Exercise: search 14 crystals of space group R3m for a transverse speed of sound of 2.247 km/s. The tolerance is 0.080 km/s. We calculate one candidate at a time with MACE-MPA-0 in MACE.

For all candidates, the mean atomic mass is known in advance. The values are as follows.

| candidate | mean atomic mass (u) |
|---|---|
| Al3B2As3P2 | 38.93 |
| HfSn3Se4S4 | 81.56 |
| YSc2In2N5 | 47.85 |
| KNbO3 | 36.00 |
| VGaC2 | 36.17 |
| CdZnS2 | 60.48 |
| Cu4GeP10 | 42.44 |
| Ge2TeSe | 87.96 |
| Ta2Co9W | 89.68 |
| SrCaPt3O8 | 64.69 |
| AlInAs2 | 72.91 |
| Al2In3P5 | 55.33 |
| Li4ZnRh2Pb | 63.27 |
| MgGeN2 | 31.24 |

Earlier results give us a guide for crystals of space group R3m. In them, the mean atomic mass and the transverse speed of sound mostly move in opposite directions. So a higher mean atomic mass points to a lower transverse speed of sound.

The first candidate is Li4ZnRh2Pb. Its transverse speed of sound comes out as 1.849 km/s.

The last result lies below the target. We pick Al2In3P5, since its mean atomic mass of 55.33 u is lower. Its result is 3.018 km/s.

We draw a straight line through the last two results. It reaches the target near a mean atomic mass of 60.57 u. The closest candidate left is CdZnS2 (60.48 u), which gives 2.223 km/s.

The value matches the target within the tolerance. This crystal is the one sought, found after three runs.